### Crystals of space group Pm-3m: selection of a candidate by Young's modulus

Among 9 crystals of space group Pm-3m, one with a Young's modulus within 6 GPa of 64 GPa is sought. Calculations are performed with PET-OMAD-S in UPET for a single candidate at a time.

The candidates and their volume per atom, as known from earlier calculations, are given in the table below.

```
candidate  volume per atom (Å³)
Sc3GaC                   17.409
Sc3InN4                  11.530
NaLi3Br4                 21.610
Na4H3Cl                  17.369
Sc4SbP3                  19.782
Sr3SbN                   27.013
Sc3InB                   19.924
K8Se3S                   35.720
Lu3ZrP4                  19.418
```

Earlier results for crystals of space group Pm-3m show that those with a larger volume per atom mostly have a lower Young's modulus. This guides the choice of candidates.

Sc3GaC is calculated first. Its Young's modulus is 189 GPa.

This is too high, so a crystal with a larger volume per atom is taken next. The choice is Sr3SbN, with a volume per atom of 27.013 Å³, and it gives 102 GPa.

The value is above the target. A larger volume per atom is therefore sought, and K8Se3S (35.720 Å³) is calculated next, giving 22 GPa.

The screening stops here without a result. Taken together, the computed values and the selection rule indicate a volume per atom between 27.013 Å³ and 35.720 Å³ for the wanted crystal, and none of the candidates still untried lies in that range. The value closest to the target of 64 GPa was 102 GPa, obtained for Sr3SbN.